The task is to identify which of 10 crystals that contain molybdenum has a degree of spin polarisation near the Fermi level of 20.6 % within 4.0 %. Candidates are calculated one after another with r2SCAN, using Quantum ESPRESSO. Structural relaxation was carried out with PBEsol before the calculations reported here. Known values of the mean atomic mass are collected for every candidate in the table below.

\begin{tabular}{lr}
\hline
candidate & mean atomic mass (u) \\
\hline
FeWMoB2 (Cmmm) & 71 \\
MoO2 (P4\_2/mnm) & 43 \\
FeMo (Cmme) & 76 \\
ScMnCoMo (P4mm) & 64 \\
Co3Mo (P6\_3/mmc) & 68 \\
CoW6Mo (P-6m2) & 157 \\
Ba2ZrMoO6 (Fm-3m) & 56 \\
VMo2S4 (C2/m) & 53 \\
CoMo3 (Pm-3n) & 87 \\
FeMoB2 (Pmc2\_1) & 43 \\
\hline
\end{tabular}

Among crystals that contain molybdenum, earlier results indicate that the degree of spin polarisation near the Fermi level is mostly lower where the mean atomic mass is higher. This trend was used in selecting candidates.

A first calculation is performed for ScMnCoMo and yields a degree of spin polarisation near the Fermi level of 33.0 %. With the result above the target, FeMo is selected next for its higher mean atomic mass of 76 u. This yields 0.2 %. A straight line through the last two results places the target at a mean atomic mass of about 69 u. Of the remaining candidates, Co3Mo (68 u) comes closest and gives 18.8 %. As this value lies within the tolerance of the target, the search among the crystals was concluded with this candidate.